Among 16 titanium vacancies, one with a defect formation energy of 6.3 eV, within 0.6 eV, is sought. Each candidate gets its own PBEsol calculation in VASP 6.6.1. Earlier calculations give the outward shift of the neighbours of every candidate:

```
candidate    crystal structure                                                 defect  mean outward shift of neighbours (Å)
TiTaSi4                   Amm2                           Ti vacancy, cell of 29 atoms                                −0.106
TiIrO4                 P-42_1m                           Ti vacancy, cell of 23 atoms                                 0.141
Ti3NbAl2C2                P3m1             Ti vacancy (site 2 of 3), cell of 31 atoms                                 0.077
TiTaNb2C2                 P3m1                           Ti vacancy, cell of 23 atoms                                 0.080
TiIrSi2                 Pmc2_1                           Ti vacancy, cell of 31 atoms                                −0.112
TiSi2O6                   C222                           Ti vacancy, cell of 35 atoms                                −0.110
ZrHfTiN3                  I4mm                           Ti vacancy, cell of 29 atoms                                 0.099
HfTi2VO8                  Cmmm                           Ti vacancy, cell of 23 atoms                                 0.182
SrTiO3                  I4/mcm                           Ti vacancy, cell of 39 atoms                                 0.092
ZrTi2                   P6/mmm                           Ti vacancy, cell of 35 atoms                                −0.042
Hf2TiCN2                 P-3m1                           Ti vacancy, cell of 23 atoms                                 0.099
ZrTiO4                  Pmc2_1                           Ti vacancy, cell of 23 atoms                                 0.325
Ti5Re24                  I-43m  Ti vacancy (next to 15 Re and 1 Ti), cell of 28 atoms                                −0.025
HfTiO4                P2_12_12                           Ti vacancy, cell of 23 atoms                                 0.193
Hf3Ti4TaSi8                 Pm             Ti vacancy (site 3 of 4), cell of 31 atoms                                −0.042
TiCrC2                    R-3m                           Ti vacancy, cell of 27 atoms                                −0.023
```

Among titanium vacancies, a larger outward shift of the neighbours has mostly gone with a higher defect formation energy in earlier results, so that guides which candidate to try. The first candidate is the Ti vacancy in TiIrSi2. Its defect formation energy comes out as 1.4 eV. Since the value is too low, the Ti vacancy in TiCrC2 is tried next for its larger outward shift of the neighbours of −0.023 Å. It gives 5.7 eV. This is the crystal sought, and the search ends.